Which of 8 crystals of four elements has a net spin moment per atom of 0.42 μB, within 0.07 μB? Calculations with PBEsol in Quantum ESPRESSO answer this, one candidate at a time. For each of the candidates, the density of states near the Fermi level has been determined in previous calculations. The values are as follows.

| candidate | structure | DOS within 0.2 eV of the Fermi level (states/eV per atom) |
|---|---|---|
| FeNiSbBr | P3m1 | 1.273 |
| MnFe2Ni5Pt2 | P4mm | 1.236 |
| Sr2NbRuO6 | I4/m | 0.333 |
| MnFePdPt | Cmmm | 0.950 |
| La2VCoSe6 | P4/mmm | 0.770 |
| Ti4FeNiIr2 | R-3m | 0.822 |
| MnFe3Ni2Pt2 | Pmmm | 0.989 |
| Mn6ZnAlC2 | P4/mmm | 0.810 |

Earlier results for crystals of four elements show that those with a higher density of states near the Fermi level mostly have a larger net spin moment per atom as well, and this guides the choice among the candidates. We begin with La2VCoSe6, for which the calculation gives 0.17 μB. Being too low, this points towards a higher density of states near the Fermi level. The candidate MnFePdPt, with a density of states near the Fermi level of 0.950 states/eV per atom, gives 1.81 μB. A linear estimate through the last two points gives a density of states near the Fermi level of about 0.797 states/eV per atom for the target. The remaining candidate closest to this is Mn6ZnAlC2, with 0.810 states/eV per atom, and the calculation gives 0.96 μB. The search ends after three runs without a crystal that meets the requirement. Both the values obtained and the guiding rule indicate that a density of states near the Fermi level between 0.770 states/eV per atom and 0.810 states/eV per atom would be needed, yet no untried candidate has a density of states near the Fermi level in that range. Of the crystals examined, La2VCoSe6 came nearest, with 0.17 μB.